Calculations with PBE in the unnamed plane-wave code were used to determine the pressure at which the maximum zone-centre phonon frequency without LO shift of CdHgTeSe (R3m) reaches 155 cm⁻¹, within 1 cm⁻¹. No settings other than 0, 1, 2 and 3 GPa were considered in the calculations.

The first run, at 0 GPa, gives 148 cm⁻¹. The extreme setting used first gave too low a value. Consequently, only the settings on one side were left to be tried, and the run with 2 GPa followed, yielding 160 cm⁻¹. By a linear estimate from the last two runs, the target lies at about 1.2 GPa. The run is made at the nearest available setting, 1 GPa, and gives 155 cm⁻¹. The target 155 cm⁻¹ is thereby reached within the tolerance, and no further runs were made.